**Searching among crystals that contain tellurium for a prescribed minimum direct gap**

Which of 17 crystals that contain tellurium attains a minimum direct gap of 0.966 eV, within a tolerance of 0.050 eV? Candidates are calculated in turn, at the r2SCAN+D3(BJ) level in GPAW. The geometries used here are those obtained from an earlier relaxation with PBE.

Each candidate's mean atomic mass is known from the outset and appears in the table that follows.

<table>
<tr><th>candidate</th><th>structure</th><th>mean atomic mass (u)</th></tr>
<tr><td>As2TeS2</td><td>I4_1md</td><td>68.31</td></tr>
<tr><td>Cd2HgTe3</td><td>P3m1</td><td>134.70</td></tr>
<tr><td>ZnCd3Te4</td><td>P-43m</td><td>114.13</td></tr>
<tr><td>Zn3CdTe4</td><td>P3m1</td><td>102.37</td></tr>
<tr><td>K6HgTe4</td><td>P6_3mc</td><td>85.96</td></tr>
<tr><td>Ga2TeS2</td><td>I4_1md</td><td>66.23</td></tr>
<tr><td>MgZnCdTe3</td><td>P3m1</td><td>97.48</td></tr>
<tr><td>Zn2TeSe</td><td>P3m1</td><td>84.33</td></tr>
<tr><td>Zn3PbTe4</td><td>P3m1</td><td>114.22</td></tr>
<tr><td>Cd4Te2SeS</td><td>Pm</td><td>101.98</td></tr>
<tr><td>MgZn2TeS2</td><td>Imm2</td><td>57.80</td></tr>
<tr><td>MgZn3Te4</td><td>P3m1</td><td>91.36</td></tr>
<tr><td>Cd4Te3Se</td><td>Cm</td><td>113.93</td></tr>
<tr><td>KAuTe5</td><td>Ibam</td><td>124.87</td></tr>
<tr><td>Cd4TeSe3</td><td>P3m1</td><td>101.77</td></tr>
<tr><td>Zn3HgTe4</td><td>P3m1</td><td>113.39</td></tr>
<tr><td>ZnTe</td><td>wurtzite</td><td>96.49</td></tr>
</table>

In earlier results for crystals that contain tellurium, the mean atomic masses and minimum direct gaps have mostly moved in opposite directions, a higher mean atomic mass usually meaning a smaller minimum direct gap. The selection follows this pattern.

We begin with Cd4TeSe3, which gives 0.506 eV. As the result falls short of the target, the next candidate should have a lower mean atomic mass. Zn2TeSe, with 84.33 u, yields 0.930 eV. The target of 0.966 eV is matched to within the tolerance, and the search among the crystals stops here.